A minimum direct gap of 0.72 eV, within 0.10 eV, is to be found among 10 films that contain lead. Calculations with PBEsol in the unnamed code are carried out for one candidate at a time. Values of the mean nearest-neighbour distance are available from earlier calculations for all candidates and are summarised in the following table.

```
candidate           crystal structure                     film  mean nearest-neighbour distance (Å)
MgSn2Pb2Se5(010)                 Imm2                   12.0 Å                                2.763
K2Ge2Pb2O7(10-10)                 P-3                   15.0 Å                                1.966
Pb5Te2Se2S(11-20)                 R3m                    6.6 Å                                2.798
WPbS4(001)                     I4_1/a                    7.8 Å                                2.301
SnPbO3(110)                      Cmcm                    9.3 Å                                2.094
PbSO3(010)                     P2_1/m                   10.6 Å                                1.725
BaCu2PbO3(100)                      –  13 Å, Pb at the surface                                1.964
SrPbF4(110)                         –   8 Å, Pb at the surface                                2.396
Hg5Ge3Pb2S5(11-20)                  –   9 Å, Pb at the surface                                2.541
Pb2TeSe(001)                     C2/m                    7.3 Å                                2.938
```

The selection makes use of the observation, from earlier results for films that contain lead, that a larger mean nearest-neighbour distance is mostly accompanied by a smaller minimum direct gap.

For the first candidate, SrPbF4(110), the calculation gives 5.18 eV.

The value is too high. The next candidate is therefore Pb5Te2Se2S(11-20), whose mean nearest-neighbour distance is larger, at 2.798 Å, and for which 0.65 eV is obtained.

This crystal meets the target of 0.72 eV within the tolerance and is thus the one that was sought. The search required two runs.